Using GPAW with GLLB-SC, the minimum direct gap is calculated for one candidate at a time, to find which of 10 crystals that contain phosphorus has a value of 2.61 eV, within 0.07 eV. Before these calculations, the crystal structures were relaxed with PBEsol, which is another method.

The table below lists the known mean atomic mass for each of the candidates.

```
candidate      structure  mean atomic mass (u)
Al2GaIn3As3P3         Cm                    65
Al3Ga2InP6            Pm                    43
Al2GaP3             Imm2                    36
B2PN                 R3m                    17
AlInAsP               Pm                    62
AgP2              P2_1/c                    57
Al4GaInP6           C222                    40
CuPN2              I-42d                    31
Ga2In2As3P          Fmm2                    78
AlGa2P3            I-4m2                    43
```

For crystals that contain phosphorus, previous calculations suggest that a higher mean atomic mass usually goes together with a smaller value of the minimum direct gap. The search made use of this trend.

The first calculation is for CuPN2 and gives 4.12 eV. The result lies above the target, so AgP2 is tried next, as its mean atomic mass is higher (57 u). It gives 1.30 eV. The result lies below the target, so Al2GaP3 is tried next, as its mean atomic mass is lower (36 u). It gives 3.02 eV. The last two results give a straight line. The target lies at a mean atomic mass of about 41 u. Of the candidates left, Al4GaInP6 is closest (40 u). It gives 2.76 eV. The value is too high. The next choice is therefore Al3Ga2InP6, which has a higher mean atomic mass of 43 u, and its result is 2.61 eV. This matches the target of 2.61 eV within the tolerance, so the search among the crystals ends here.